This search looks for the biaxial strain in the (0001) plane that brings the band gap of NaTaN2 (R-3m) to 1.444 eV within 0.009 eV. All runs use LDA in SIESTA. The available settings were limited to 0, +1.5, +3 and +4.5 %.

At +1.5 %, the first run yields 1.345 eV.

A second run at +4.5 % is needed, because the value is too low and one point alone does not show the direction. It gives 1.450 eV.

With this value inside the tolerance, the search stops after two runs.

By interpolating between the runs, the setting that gives exactly 1.444 eV comes to about +4.33 %.